For Cu2Pt (P-3m1), which biaxial strain in the (0001) plane brings the density to 13.057 g/cm³? We accept a result within 0.010 g/cm³. Calculations are done with PBE, using SIESTA. The setting is limited to a fixed set. It can take 0, +0.5, +1 and +1.5 %, and nothing in between.

Starting at 0 % gives 13.303 g/cm³. The value so far is too high. Since stretching a crystal usually lowers its density, the next setting is +0.5 %. It gives 13.219 g/cm³. The last two runs define a straight line. It meets the target at roughly +1.46 %. At +1.5 %, the nearest setting, we get 13.060 g/cm³. The tolerance is met, and no further run is needed.